Using rev-vdW-DF2 in CP2K, we look for the biaxial strain in the (0001) plane that brings the density of ScZnInO4 (R3m) to 5.23 g/cm³, within 0.01 g/cm³. The set of possible runs is fixed: 0, +0.5, +1 and +1.5 %.

A first calculation at 0 % yields 5.29 g/cm³. As stretching a crystal usually lowers its density, and the result so far is too high, +1 % is tried next. It yields 5.23 g/cm³. The result lies within the tolerance, which ends the search after two runs.